We seek the biaxial strain in the (001) plane at which Ga3Fe (P4_2/mnm) has a volume per atom of 15.37 Å³, to within 0.02 Å³. The volume per atom is calculated with r2SCAN using VASP 6.6.1. Consider only -1, 0, +1 and +2 %, since runs at any other setting are not possible here.

A first calculation at 0 % gives 15.52 Å³. The current result is too high. It is known that stretching a crystal usually gives it more volume. The search therefore moves to -1 %, which gives 15.36 Å³. The result is within the tolerance of the target value, so no further run is needed. The search took two runs. The exact value 15.37 Å³ corresponds, by interpolation between runs, to about -0.94 %.